## Screening crystals that contain gold for a specified volume per atom

We look among 12 crystals that contain gold for one whose volume per atom equals 27.28 Å³ to within 0.50 Å³. Each candidate in turn receives a PET-MAD-S 1.6+D3(BJ) calculation in UPET 0.3.1. Before any calculation, we have the mean atomic mass of every candidate, as follows.

\begin{tabular}{lrr}
\hline
candidate & structure & mean atomic mass (u) \\
\hline
ScAuF4 & Cmmm & 53.0 \\
In3AuP2Te2 & P-4m2 & 107.3 \\
BaAuTeF & P4/nmm & 120.2 \\
AuSbF4 & Cmmm & 65.8 \\
Zr2AuIrSn2 & R3m & 134.8 \\
AuBiCl4 & C2/m & 91.3 \\
AuBr & P4\_2/ncm & 138.4 \\
Cs4Au6S5 & P31m & 124.9 \\
InAuF4 & Cmmm & 64.6 \\
GaCd2AuS4 & I-42m & 77.5 \\
AuBiF4 & Cmmm & 80.3 \\
Au2BrCl & I-4m2 & 127.3 \\
\hline
\end{tabular}

Within crystals that contain gold, a crystal with a higher mean atomic mass mostly also has a larger volume per atom, according to earlier results. The choice of the next candidate rests on this.

A first calculation, for BaAuTeF, returns 23.79 Å³. Since the result falls short of the target, the next candidate has a higher mean atomic mass. We take AuBr (138.4 u) and find 27.33 Å³. The result meets the target of 27.28 Å³, so this crystal is the one sought.